The question is this. At which pressure does the mean nearest-neighbour distance of NaCoO2 (R-3m) reach 2.015 Å, within 0.003 Å? Calculations with PBE in SIESTA will answer it. Runs are possible at 0, 5, 10, 15 and 20 GPa, and at no other setting.

The first setting is 0 GPa. It gives 2.055 Å. So far the result is too high. It is known that pressure usually brings the atoms closer together. The search therefore moves to 10 GPa. The value there is 2.017 Å. This lies within the tolerance of the target, so the search ends.